The task is to find the biaxial strain in the (001) plane that brings the Fermi velocity of WMo (CsCl type) to 6.059 ×10⁵ m/s, within 0.010 ×10⁵ m/s. Each run is a calculation with PBE in PySCF 2.15.1. The calculations are limited to the settings -0.75, 0, +0.75 and +1.5 %.

Step 1: run at 0 %. The value is 6.274 ×10⁵ m/s. We are above the target. To find the direction, we make a second run at −0.75 %. It yields 6.294 ×10⁵ m/s. The direction was wrong. We switch to the other side and try +0.75 %. This gives 6.159 ×10⁵ m/s. A straight line through the last two runs reaches the target at about +1.86 %. The nearest available setting is +1.5 %. It gives 6.055 ×10⁵ m/s. The result agrees with the target 6.059 ×10⁵ m/s within the tolerance. We stop after four runs.